We look for the pressure that brings the transverse speed of sound of NbAs (I4_1md) to 3.475 km/s, allowing a tolerance of 0.004 km/s. The calculations use PBEsol in VASP. Calculations are available only at 0, 2.5, 5 and 10 GPa, so the answer has to be one of these settings.

We begin at 2.5 GPa and obtain 3.451 km/s. This is too low, and a single run does not tell us which way to move, so a second run is made at 10 GPa. It gives 3.514 km/s. Fitting a straight line to the last two runs puts the target at about 5.4 GPa. We take 5 GPa, as close as we can get, and find 3.474 km/s. That is close enough to 3.475 km/s, and the search stops after three runs.